There are 12 crystals of space group I-42m to choose from. We look for one with a formation energy of -2.789 eV/atom, within 0.100 eV/atom, calculating one candidate at a time with PBEsol in VASP 6.6.1.

The table below lists the volume per atom of each candidate, as known from earlier calculations.

```
candidate   volume per atom (Å³)
ZnAl2SiAs4                 22.16
Al4SbAs2P                  23.69
BaCaHf2O6                  13.50
SrTi2SnO6                  11.80
YTlSn2O6                   13.05
FeCu2SnS4                  19.04
B4Sb2AsP                   15.09
ZrNb3O8                    10.59
SrZr2PbO6                  13.84
LaTiAl2O6                   9.95
Li2CdSiS4                  20.14
Na2CaSiO4                  12.59
```

For crystals of space group I-42m, previous results link the two properties. A larger volume per atom usually comes with a higher formation energy. This guides the choice. For LaTiAl2O6, the first candidate, the calculation yields -3.062 eV/atom. Since the value is too low, the next candidate should have a larger volume per atom. For ZrNb3O8 (10.59 Å³), the result is -2.728 eV/atom. The result falls within the tolerance around the target. This crystal is therefore the one looked for, found after two runs.